Which of 8 films that contain niobium has an ionisation energy of 3.9 eV, within 0.1 eV? The ionisation energy is calculated for one candidate at a time, with PBE in GPAW. Before the calculations, all structures were relaxed with PBEsol.

The table lists the candidates with their band gap. The values come from earlier calculations.

```
candidate         crystal structure                     film  band gap (eV)
Li2TaNbO6(11-20)                R-3                   10.3 Å            3.2
NbNO(100)                    I4_1md                    3.9 Å            1.9
LiNbO3(11-20)                   R-3                   10.4 Å            3.7
YNbO4(110)                     C2/c                    9.5 Å            3.4
NbP(110)                     I4_1md                    8.2 Å            0.0
Nb2O5(010)                     Pmmn                   19.3 Å            1.1
Ta2NbN5(001)                      –  10 Å, Nb at the surface            1.2
MgNb2O5(001)                   Cmcm                    4.9 Å            1.2
```

For films that contain niobium, earlier results link a larger band gap with a higher ionisation energy in most cases. The choice of the next candidate followed this rule.

The first calculation, for NbNO(100), gives 6.8 eV.

The value is too high. The search moves to a smaller band gap. Nb2O5(010), with 1.1 eV, gives 5.8 eV.

This is too high. A crystal with a smaller band gap is next. This is NbP(110), with a band gap of 0.0 eV. It gives 3.9 eV.

This crystal is the one sought. The search needed three runs in total.